Using G0W0@r2SCAN in VASP, we calculate the minimum direct gap of 12 crystals that contain phosphorus one by one until a value of 3.758 eV, within 0.060 eV, is found. All structures used here were relaxed beforehand with HSE06. The table below lists the known mean atomic mass of every candidate.

| candidate | structure | mean atomic mass (u) |
|---|---|---|
| GaAlP2 | P3m1 | 39.66 |
| Ba3ZnP2O | P4/mmm | 79.33 |
| MgBe2P2 | P-3m1 | 20.86 |
| Cu3P | ReO3 type | 55.40 |
| GaBAsP | R3m | 46.61 |
| KMg4As2P | P4/mmm | 39.64 |
| CdSiP2 | I-42d | 50.61 |
| AlInP2 | I-42d | 50.94 |
| B8SbAsP6 | Amm2 | 29.31 |
| AlGa2As2P | Imm2 | 57.87 |
| Zn3P2 | P4_2/nmc | 51.62 |
| Al4Sb2AsP | Cm | 57.17 |

For crystals that contain phosphorus, earlier results indicate that the minimum direct gap is mostly smaller when the mean atomic mass is higher. The search makes use of this.

We start with KMg4As2P, which gives 2.347 eV.

Since the result is too low, the next candidate should have a lower mean atomic mass. We choose MgBe2P2, with 20.86 u, and obtain 3.753 eV.

This value agrees with the target of 3.758 eV within the tolerance, so this crystal is the one looked for.